Searching films that contain scandium for a target ionisation energy

This section looks for a crystal among 9 films that contain scandium whose ionisation energy is 4.8 eV, within 0.1 eV. Candidates are calculated one after another with PBEsol in the unnamed plane-wave code.

Earlier calculations give the band gap for every candidate, as listed here.

\begin{tabular}{lrrr}
\hline
candidate & crystal structure & film & band gap (eV) \\
\hline
ScZnGaO4(11-20) & R3m & 6.5 Å & 2.704 \\
LaScO3(001) & Pnma & 8.5 Å & 3.552 \\
ScInSe2(11-20) & R3m & 9.6 Å & 0.776 \\
YScN2(010) & C2/m & 5.0 Å & 0.234 \\
ScIn2Cu3O6(010) & C2/m & 9.8 Å & 0.703 \\
ScGa3C3(11-20) & P-6m2 & 6.9 Å & 0.314 \\
ScP(11-20) & P6\_3/mmc & 3.7 Å & 0.953 \\
ScTlS2(11-20) & P6\_3/mmc & 9.3 Å & 1.232 \\
Ba3Sc2O6(101) & I4/mmm & 8.1 Å & 2.857 \\
\hline
\end{tabular}

The choice of candidates follows a pattern seen in earlier results for films that contain scandium: a larger band gap mostly comes with a higher ionisation energy.

A first calculation for ScP(11-20) yields an ionisation energy of 5.3 eV.

Since the value is above the target, a candidate with a smaller band gap is chosen: ScGa3C3(11-20), at 0.314 eV. Its result is 3.8 eV.

A straight line through the last two results puts the target at a band gap of about 0.740 eV. Of the remaining candidates, ScInSe2(11-20) comes nearest (0.776 eV), and it gives 4.8 eV.

That makes it the crystal sought, and the search stops after three runs.